This search goes through 10 films that contain gallium, one at a time, until one shows a surface energy of 0.314 J/m² within 0.030 J/m². Method: PBE in VASP.

From earlier calculations, mean nearest-neighbour distance for each candidate is as follows.

| candidate | crystal structure | film | mean nearest-neighbour distance (Å) |
|---|---|---|---|
| Al3Ga2Sb2As3(010) | Cm | 8.4 Å | 2.5130 |
| Al2GaAs3(100) | I-4m2 | 8.0 Å | 2.4616 |
| MgGaInO4(11-20) | R3m | 5.1 Å | 1.9629 |
| Ga2CO(11-20) | P3m1 | 6.7 Å | 1.9347 |
| GaAlSb2(11-20) | R3m | 11.0 Å | 2.6799 |
| Ga2SbP(100) | Pmn2_1 | 8.3 Å | 2.4319 |
| ScGaInN3(100) | P2_1/m | 11.1 Å | 2.1075 |
| GaSb(110) | P4/mmm | 11.6 Å | 2.8411 |
| Al3Ga2SbAs4(11-20) | R3m | 6.2 Å | 2.4931 |
| GaIr2Pb(11-20) | P-6m2 | 7.9 Å | 2.5539 |

Among films that contain gallium, a larger mean nearest-neighbour distance has mostly gone with a lower surface energy in earlier results, so that guides which candidate to try.

The first candidate is Al2GaAs3(100). Its surface energy comes out as 0.658 J/m². The value lies above the target. A larger mean nearest-neighbour distance is called for, and GaAlSb2(11-20), at 2.6799 Å, gives 0.511 J/m². That is too high, so the next candidate should have a larger mean nearest-neighbour distance: GaSb(110), with 2.8411 Å, which gives 0.303 J/m². This is the crystal sought, and the search ends.